We search 10 sheets that contain bismuth for one with an energy above the bulk of 0.485 J/m² to within 0.006 J/m², running SevenNet-l3i5+D3(BJ) calculations in SevenNet one candidate at a time.

The table below lists the layer spacing for every candidate, taken from earlier calculations.

| candidate | form | layer spacing (Å) |
|---|---|---|
| Bi2Sb2Te5S | 2 layers | 10.0134 |
| Bi2Sb2Te3Se3 | 2 layers | 9.7706 |
| BiTeCl | 3 layers | 6.2900 |
| BiSb3Te2Se4 | 2 layers | 9.5594 |
| LuBiS2O | 2 layers | 13.9639 |
| GeSnBi4Te8 | 2 layers | 13.8436 |
| Bi2Te2Se | 2 layers | 9.9866 |
| Bi2PICl2 | 2 layers | 10.8440 |
| BiSbTeSe2 | 3 layers | 9.6601 |
| BiAsTeSe2 | 2 layers | 9.3331 |

Earlier results for sheets that contain bismuth show that those with a larger layer spacing mostly have a higher energy above the bulk. We use this to guide the choice.

The search begins with Bi2Sb2Te5S, which gives 0.420 J/m². The value falls short, so we look for a larger layer spacing. Bi2PICl2 has 10.8440 Å and gives 0.336 J/m². Against expectation, Bi2PICl2 ends up further from the target. The layer spacing is only part of the picture, and the search continues. We need to go up, so we try a larger layer spacing: GeSnBi4Te8 at 13.8436 Å, which gives 0.485 J/m². This is close enough, so the search ends with this crystal after three runs.